The pressure that gives AlInO3 (P6_3/mmc) a chosen lattice parameter c

Runs with SevenNet-0+D3(BJ) in SevenNet 0.13.0 search for the pressure that brings the lattice parameter c of AlInO3 (P6_3/mmc) to 11.902 Å, within 0.004 Å. Runs are possible only at 0, 1.5, 3 and 4.5 GPa.

At 3 GPa, the first result is 11.875 Å. So far the result is too low, and pressure usually shortens the lattice parameters. That points to 1.5 GPa, which gives 11.904 Å. Here the search ends, since the result is within the tolerance. Interpolation between the runs puts exactly 11.902 Å at roughly 1.60 GPa.